The question was which of 9 crystals that contain sulfur has a density of 3.69 g/cm³, within 0.10 g/cm³. We calculated the density for one candidate at a time with BLYP+D4 in the unnamed plane-wave code. We used the known mean atomic mass of the candidates, listed here.

| candidate | structure | mean atomic mass (u) |
|---|---|---|
| ScS | rock salt | 38.5 |
| MoS2 | R3m | 53.4 |
| ZnS | wurtzite | 48.7 |
| CdS | wurtzite | 72.2 |
| MgS | rock salt | 28.2 |
| TaS2 | CdI2 type | 81.7 |
| HgS | zinc blende | 116.3 |
| CdS | zinc blende | 72.2 |
| PbS | rock salt | 119.6 |

Earlier results for crystals that contain sulfur showed that those with a higher mean atomic mass mostly have a higher density. This guided the choice of candidates.

For PbS, the first candidate, the result was 6.91 g/cm³. The value was above the target. We moved to a lower mean atomic mass and took MoS2 (53.4 u), which gave 5.05 g/cm³. This was too high, so a crystal with a lower mean atomic mass came next: ScS, whose mean atomic mass is 38.5 u. It gave 3.68 g/cm³. So this was the crystal in question, found after three runs.